Matching a desired bulk modulus within a set of crystals of space group Cm that contain carbon

This section shows how to search a set of 10 crystals of space group Cm that contain carbon for a bulk modulus of 92.94 GPa, within 10.00 GPa. The bulk modulus of each candidate is calculated in turn with PET-OMat-S in UPET.

The table below lists the volume per atom of each candidate, as known from earlier calculations.

\begin{tabular}{lr}
\hline
candidate & volume per atom (Å³) \\
\hline
CrW2MoC4 & 10.02 \\
TiSiC2 & 11.90 \\
Hf5P2CN2 & 14.45 \\
Si6GeSn2C3 & 17.63 \\
Hf2Ta2NbCN4 & 11.38 \\
Si7C5 & 12.70 \\
WMo6C7 & 10.43 \\
Si5Ge3SnC3 & 16.39 \\
Ge7C & 20.50 \\
Ta3Si3C5 & 10.82 \\
\hline
\end{tabular}

For crystals of space group Cm that contain carbon, earlier results suggest a simple rule: where the volume per atom is larger, the bulk modulus is mostly lower. We let this rule guide the search.

For the first run we choose WMo6C7, and obtain 350.29 GPa. Since the value is too high, the next candidate should have a larger volume per atom. We take Ge7C (20.50 Å³) and find 68.15 GPa. Since the value is too low, the next candidate should have a smaller volume per atom. We take Si6GeSn2C3 (17.63 Å³) and find 87.50 GPa. With this result we have found the crystal we were looking for, and no further candidates need to be examined.